Goal of this search: a volume per atom of 11.733 Å³ for AlGa2InO6 (Cm), with a tolerance of 0.010 Å³. The setting varied is biaxial strain in the (001) plane. Calculations use MACE-MPA-0 in MACE. The choice of settings is fixed. Calculations can be done at 0, +0.5, +1 and +1.5 %, and at no other values.

We start at 0 %. The result is 11.566 Å³. Our value is too low. Because stretching a crystal usually gives it more volume, the search moves toward +0.5 %. That run gives 11.647 Å³. A straight line through the last two runs reaches the target near +1.03 %. The closest available setting is +1 %. It gives 11.730 Å³. The result matches 11.733 Å³ within the tolerance. We stop here.

The table below lists every run described above, in the order in which it was made.

| strain (%) | volume per atom (Å³) |
|---|---|
| 0 | 11.566 |
| 0.5 | 11.647 |
| 1 | 11.730 |